# Selecting a crystal by basal-plane product of resistivity and mean free path from crystals that contain ruthenium

Among 12 crystals that contain ruthenium, which one reaches a basal-plane product of resistivity and mean free path of 12.4 ×10⁻¹⁶ Ω m² within 0.5 ×10⁻¹⁶ Ω m²? PBE calculations in VASP test one candidate at a time.

From earlier calculations, the candidates have the following values of volume per atom:

| candidate | structure | volume per atom (Å³) |
|---|---|---|
| Al3CoNiRu | P4mm | 12.48 |
| NiRhRu2 | P3m1 | 13.26 |
| NiRu2Mo | P-6m2 | 13.73 |
| CoCuRu | I4mm | 12.25 |
| HfPtRuSi2 | I-4m2 | 15.63 |
| TaCoPtRu | P4mm | 14.57 |
| Ti2TaRu3 | P4/mmm | 15.04 |
| TaNb2Ru3 | P4/mmm | 16.01 |
| Al3RhRu2 | P-3m1 | 13.50 |
| CoNiRu | P3m1 | 12.05 |
| NiRu | P4/mmm | 12.38 |
| YRu2P2 | I4/mmm | 15.73 |

Earlier results for crystals that contain ruthenium show that those with a larger volume per atom mostly have a larger basal-plane product of resistivity and mean free path. This guides the choice among the candidates.

Starting with Al3RhRu2, the result is 10.5 ×10⁻¹⁶ Ω m².

To raise the result, a crystal with a larger volume per atom is taken: NiRu2Mo (13.73 Å³). Its result is 5.6 ×10⁻¹⁶ Ω m².

For NiRu2Mo, the result moved the wrong way. The volume per atom is therefore not the only guide. To raise the result, a crystal with a larger volume per atom is taken: HfPtRuSi2 (15.63 Å³). Its result is 16.4 ×10⁻¹⁶ Ω m².

A linear estimate from the last two results points to a volume per atom of about 14.93 Å³. The closest remaining candidate is Ti2TaRu3, at 15.04 Å³, which gives 12.7 ×10⁻¹⁶ Ω m².

The result lies within the tolerance, so this crystal is the one sought. The search took four runs.